The question addressed was at which share of Zr replaced by Sc the density of Zr6VTe2 (P-62m) attains 5.4 g/cm³, within 0.1 g/cm³. It was answered by r2SCAN calculations performed with VASP. For this search, computations are limited to the settings 0, 16.7, 66.7, 83.3 and 100 %.

A first calculation was made at 16.7 %, yielding 6.8 g/cm³. With the value above the target and only one run available, a second point was required. At 66.7 %, 5.5 g/cm³ was obtained. This lies within the tolerance, and the search is ended.